The aim is to find, among 13 crystals that contain zinc, a crystal whose volume per atom is 11.969 Å³ within 0.800 Å³. Each candidate is calculated in turn with PET-OMat-S+D3(BJ) in UPET.

The candidates and their known mean atomic masses are listed below.

| candidate | structure | mean atomic mass (u) |
|---|---|---|
| ZnCu2GeTe4 | I-42m | 96.94 |
| Zn2CdHgTe2Se2 | Pmm2 | 107.11 |
| MgZnCdHgTe4 | I-4 | 114.14 |
| Zn2SeS | R3m | 60.45 |
| ZnSnN2 | P-4m2 | 53.03 |
| MgZn3Pb2Se6 | P31m | 92.39 |
| ZnGeN2 | P3m1 | 41.51 |
| ZnCd2HgTe4 | I-4 | 125.15 |
| ZnSb | Pbca | 93.57 |
| ZnCd5S6 | P31m | 68.32 |
| MnZnCdS3 | Imm2 | 54.82 |
| Zn2NCl | R3m | 45.05 |
| ZnCdP2S6 | C2 | 43.21 |

The choice of candidates is guided by earlier results for crystals that contain zinc. In these, the volume per atom is mostly larger when the mean atomic mass is higher.

Starting with MgZnCdHgTe4, the result is 32.622 Å³. The value lies above the target. The next choice is ZnGeN2, with a lower mean atomic mass of 41.51 u. It gives 11.663 Å³. The result agrees with the target of 11.969 Å³ within the tolerance. This crystal is the one looked for.